Objective: the pressure at which C (P6_3/mmc) has a mean nearest-neighbour distance of 1.4225 Å, to within 0.0005 Å. Method: rev-vdW-DF2 as implemented in VASP. Calculations are available only at the following settings: 0, 2, 4 and 8 GPa.

The first run, at 0 GPa, gives 1.4235 Å. It is known that pressure usually brings the atoms closer together. As the value so far is too high, the search moves to 2 GPa, which gives 1.4212 Å. No setting meets the tolerance. The target of 1.4225 Å lies between the results for 0 GPa and 2 GPa, which are neighbouring settings, but neither result is close enough. The closest is 0 GPa, at 1.4235 Å. Linear interpolation between the two places the target at about 0.9 GPa.